The volume per atom of GaCo (CsCl type) should come to 11.44 Å³, within 0.01 Å³. I search over the share of Ga replaced by Al, with r2SCAN in the unnamed code. Only 0, 25, 50, 75 and 100 % can be computed, so I stay with those.

I start at 100 %. It gives 11.25 Å³. I started at one end of the available settings and the value was too low. Every remaining setting lies on one side. With 75 % the value is 11.31 Å³. From a straight line through the last two runs: about 21 %. Next run at 25 %, the closest I can use. Result: 11.43 Å³. 25 % meets the target with 11.43 Å³. I needed three runs.

All runs described above are listed below in the order I made them.

| share replaced (%) | volume per atom (Å³) |
|---|---|
| 100 | 11.25 |
| 75 | 11.31 |
| 25 | 11.43 |